**Finding the biaxial strain in its plane that gives PtSeS (single layer) a target band gap**

Goal: a band gap of 1.449 eV for PtSeS (single layer), within 0.006 eV, by varying the biaxial strain in its plane. All runs use PBEsol in GPAW 26.7.0. Runs are possible only at -0.8, 0, +0.8 and +1.6 %.

A first run at 0 % yields 1.499 eV. The value is too high. With only one run the direction is unknown, so the next run probes +1.6 % and gives 1.393 eV. A straight line through the last two runs reaches the target at about +0.75 %. The nearest available setting, +0.8 %, gives 1.446 eV. This is within the tolerance, so the search ends.